We are looking among 10 films with (100) faces that contain tin for one with a surface energy of 0.65 J/m², give or take 0.03 J/m². Candidates are calculated one by one with MACE-MPA-0 in MACE 0.3.16.

We already have the mean nearest-neighbour distance of every candidate from earlier calculations. The table sums it up.

```
candidate       crystal structure    film  mean nearest-neighbour distance (Å)
HfSnO4(100)                  Cmmm  10.2 Å                                2.051
GeSnO4(100)                  Cmmm  13.1 Å                                1.925
NiCu2Sn(100)                 Pmmn   8.6 Å                                2.593
LaNi2SiSn(100)               I4mm   8.5 Å                                2.456
InSn2(100)                   P2_1   8.9 Å                                3.124
CuAuSn(100)                I4/mmm   4.1 Å                                2.635
ZnSnO3(100)                  C2/m  12.6 Å                                1.985
AuPdSn8(100)                 C222   6.6 Å                                2.801
SnCO4(100)                    I-4   4.8 Å                                1.516
Mg2SiSnN4(100)                I-4   7.1 Å                                1.859
```

Among films with (100) faces that contain tin, those with a larger mean nearest-neighbour distance mostly have a lower surface energy, judging by earlier results. That shapes which candidate we try. Starting with AuPdSn8(100), we get a surface energy of 0.41 J/m². We fell short, so the next pick has a smaller mean nearest-neighbour distance. That is CuAuSn(100), with 2.635 Å, giving 0.67 J/m². The search is done, since this crystal is the match. Total: two runs.